# Finding the pressure that gives InCuSn (I4mm) a chosen density

The goal is to find the pressure that gives InCuSn (I4mm) a density of 8.053 g/cm³, within 0.020 g/cm³. Calculations with r2SCAN in VASP are used for this. The set of possible settings is 0, 1, 2 and 3 GPa, and no others can be run.

The search begins at 0 GPa. Here the result is 7.922 g/cm³. So far the result is too low. Since pressure raises the density, the next setting should be 1 GPa. The run with 1 GPa gives 8.056 g/cm³. This value is close enough to 8.053 g/cm³. No further runs are needed.